The question is which of 10 germanium-doped crystals has a substitution energy of 1.0 eV, to within 0.1 eV. The substitution energy is calculated for one candidate at a time with PBEsol in the unnamed code. Earlier calculations give the following values of distance to the site's neighbours for the candidates.

| candidate | crystal structure | defect | mean distance to neighbours (Å) |
|---|---|---|---|
| Al6Co3NiRu2 | Pmmm | Ge-doped, cell of 24 atoms | 2.657 |
| TiNb2MoSi8 | C222 | Ge-doped, cell of 24 atoms | 2.837 |
| Pd5SnP | P4/mmm | Ge-doped, cell of 28 atoms | 2.784 |
| BeSnAs2 | I-42d | Ge-doped, cell of 32 atoms | 2.475 |
| GaAgBrN | R3m | Ge-doped, cell of 28 atoms | 1.915 |
| Ba3Nb2O8 | R-3m | Ge-doped, cell of 26 atoms | 1.769 |
| MgSiP2 | I-42d | Ge-doped, cell of 40 atoms | 2.360 |
| BaCu6As2 | P4/mmm | Ge-doped, cell of 36 atoms | 2.438 |
| GaAs | Pa-3 | Ge-doped, cell of 32 atoms | 2.462 |
| Sc4C3 | I-43d | Ge-doped, cell of 28 atoms | 2.489 |

For germanium-doped crystals, earlier data show a lower substitution energy mostly accompanying a larger distance to the site's neighbours. That trend informs which candidate comes next.

1. The first candidate is Ge-doped Pd5SnP, and its substitution energy comes out as 0.6 eV.
2. Too low. Moving to a smaller distance to the site's neighbours, we try Ge-doped Al6Co3NiRu2 (2.657 Å), which gives 0.6 eV.
3. That is too low, so a crystal with a smaller distance to the site's neighbours is next: Ge-doped Sc4C3, whose distance to the site's neighbours is 2.489 Å. It gives 1.0 eV.

Ge-doped Sc4C3 gives 1.0 eV, close enough to 1.0 eV. Search closed after three runs.